At which pressure does the density of H4CN2O (P2_12_12) come to 1.573 g/cm³, within 0.010 g/cm³? I tried to answer this with r2SCAN+D3(BJ) calculations in the unnamed plane-wave code. Only the following settings could be computed: 0, 0.5, 1 and 2 GPa.

The first calculation, at 2 GPa, comes out at 1.713 g/cm³. So far the value was too high. It is well established that pressure raises the density, so the next setting to try was 0.5 GPa, and it gave 1.604 g/cm³. Drawing a straight line through the last two results, I expect the target near 0.07 GPa. I ran the closest available setting, 0 GPa, and got 1.547 g/cm³. So the target of 1.573 g/cm³ cannot be hit with the settings on offer. It lies between the results for the neighbours 0 GPa and 0.5 GPa, neither within the tolerance. The best of the two is 0 GPa, with 1.547 g/cm³. If the value changed in a straight line between them, it would reach the target at about 0.23 GPa.

For completeness, here are all the runs described above, in the order I made them.

\begin{tabular}{lr}
\hline
pressure (GPa) & density (g/cm³) \\
\hline
2 & 1.713 \\
0.5 & 1.604 \\
0 & 1.547 \\
\hline
\end{tabular}